From 10 crystals of the CdI2 type, a crystal with an elastic constant C13 of 13 GPa, within 1 GPa, is to be found. Candidates are calculated singly with r2SCAN+D3(BJ) in GPAW 26.7.0.

For each candidate, the formation energy from previous calculations is shown in the table below.

```json
[
  {"candidate": "PtSe2", "formation energy (eV/atom)": -0.44},
  {"candidate": "TiS2", "formation energy (eV/atom)": -1.59},
  {"candidate": "SnSe2", "formation energy (eV/atom)": -0.45},
  {"candidate": "ZrS2", "formation energy (eV/atom)": -1.90},
  {"candidate": "TaS2", "formation energy (eV/atom)": -1.27},
  {"candidate": "TiTe2", "formation energy (eV/atom)": -0.83},
  {"candidate": "HfSe2", "formation energy (eV/atom)": -1.56},
  {"candidate": "ZrSe2", "formation energy (eV/atom)": -1.59},
  {"candidate": "HfTe2", "formation energy (eV/atom)": -0.99},
  {"candidate": "TiSe2", "formation energy (eV/atom)": -1.30}
]
```

The choice is guided by a trend seen in earlier results for crystals of the CdI2 type: the formation energy and the elastic constant C13 mostly rise together.

1. For ZrSe2, the first candidate, the elastic constant C13 comes out as 9 GPa.
2. Too low. A higher formation energy is chosen next, that of TaS2 (-1.27 eV/atom), which yields 12 GPa.

The crystal sought is thus identified after two runs.